## Tuning the lattice parameter a of SnBi2Te4 (I-4m2) through the pressure

For SnBi2Te4 (I-4m2), the goal is a lattice parameter a of 6.1541 Å within 0.0080 Å, and PBE calculations in GPAW 26.7.0 are used to find the pressure that achieves it. Runs were possible at 0, 1, 2, 3 and 4 GPa and at no other settings, which limits the question to these points.

Starting at 0 GPa, the calculation returns 6.3223 Å.

The value so far was too high. Because pressure usually shortens the lattice parameters, the next run used 1 GPa, which gave 6.2733 Å.

A straight line through the last two runs reaches the target at about 3.4 GPa. The nearest available setting is 3 GPa, which gives 6.1899 Å.

Drawing a straight line through the last two results places the target near 3.9 GPa. The run at 4 GPa, the nearest possible setting, gives 6.1540 Å.

The value is therefore acceptable, and the search concludes after four runs in total.

Each run described in this section appears in the table below, arranged in the order in which it was made.

| pressure (GPa) | a (Å) |
|---|---|
| 0 | 6.3223 |
| 1 | 6.2733 |
| 3 | 6.1899 |
| 4 | 6.1540 |